This section follows a search among 12 crystals that contain selenium for a mean nearest-neighbour distance of 2.0532 Å, within 0.0200 Å, in which the candidates are calculated one at a time with PBE in the unnamed code.

What is known in advance is the mean atomic mass of each candidate, set out below.

\begin{tabular}{lrr}
\hline
candidate & structure & mean atomic mass (u) \\
\hline
Zn3Cd2PbSe6 & Cm & 91.8 \\
MnHgSe2 & Cm & 103.4 \\
K2Au2GeSe4 & Fddd & 95.6 \\
Hg5Te3Se2 & R3m & 154.4 \\
CdAg2GeSe4 & I-42m & 89.6 \\
Cd2TeSe & P3m1 & 107.8 \\
Sn3PbSe4 & Pm-3m & 109.9 \\
LaZnSbSe & P4/nmm & 101.3 \\
GaCuTeSe & P4/mmm & 85.0 \\
MnNi6Se8 & Fm-3m & 69.3 \\
CaTi2PbSeO5 & Amm2 & 50.2 \\
SnPbSe2 & P4/mmm & 121.0 \\
\hline
\end{tabular}

For crystals that contain selenium, earlier results suggest a simple guide: a higher mean atomic mass usually comes with a larger mean nearest-neighbour distance. The choice of candidates follows this rule.

1. We begin with CdAg2GeSe4, for which the calculation gives 2.5199 Å.
2. As the last result is too high, we move to CaTi2PbSeO5, whose mean atomic mass is lower at 50.2 u, and obtain 2.0410 Å.

This meets the target 2.0532 Å within the tolerance, and the search among the crystals concludes after two runs.